# Which of the crystals of space group I4_1/a meets the band gap requirement

Among 8 crystals of space group I4_1/a, the task is to find one with a band gap of 4.1 eV, within 0.2 eV. The band gap is calculated with HSE06@PBE in GPAW, one candidate at a time. All calculations used structures that had been relaxed beforehand with LDA. The following table gives the mean atomic mass of every candidate. These values are known beforehand.

```
candidate,mean atomic mass (u)
SrAu2O4,77.9
SrAu2Se4,113.9
BaAu2Se4,121.0
NaIO4,35.6
CaMoO4,33.3
ZrHfO4,55.6
SrAu2S4,87.1
WPbO4,75.8
```

For crystals of space group I4_1/a, earlier results indicate that the band gap is mostly smaller where the mean atomic mass is higher. The choice of candidates follows this trend.

We start with SrAu2O4, which gives 3.4 eV.

The result is below the target. We therefore move to a crystal with a lower mean atomic mass, namely WPbO4 (75.8 u), which gives 4.1 eV.

That value is close enough to 4.1 eV, so this crystal is the one sought, found after two runs.